The aim is to identify, among 11 films with (110) faces that contain arsenic, one with an electron affinity of 5.1 eV (within 0.1 eV), calculating candidates one after another with PBEsol in VASP.

Each candidate's mean nearest-neighbour distance has been obtained in earlier calculations. The values are summarised in the following table.

| candidate | crystal structure | film | mean nearest-neighbour distance (Å) |
|---|---|---|---|
| ZnSnAs2(110) | I-42d | 8.3 Å | 2.48 |
| In2AsP(110) | I-42d | 8.4 Å | 2.55 |
| ZnNiAs2Te2(110) | Pmn2_1 | 8.2 Å | 2.45 |
| Al5As2P3(110) | – | 10 Å, As at the surface | 2.36 |
| Ga5Sb2As3(110) | – | 10 Å, Sb at the surface | 2.46 |
| In5As3P2(110) | – | 11 Å, P at the surface | 2.58 |
| BeSiAs2(110) | I-42d | 7.5 Å | 2.25 |
| Cd2As2O7(110) | C2/m | 5.5 Å | 1.80 |
| Ga5As3P2(110) | – | 10 Å, P at the surface | 2.40 |
| BAs(110) | zinc blende | 11.8 Å | 2.04 |
| Ga2AsP(110) | – | 8 Å, P at the surface | 2.38 |

Among films with (110) faces that contain arsenic, a larger mean nearest-neighbour distance has mostly gone with a smaller electron affinity in earlier results, and the choice of candidates follows this trend.

1. To begin, Al5As2P3(110) is taken, giving an electron affinity of 4.7 eV.
2. Since the value is below the target, the next choice is BAs(110), whose mean nearest-neighbour distance is smaller at 2.04 Å. The result is 5.1 eV.

The search thus ends with this crystal, which meets the target within the tolerance.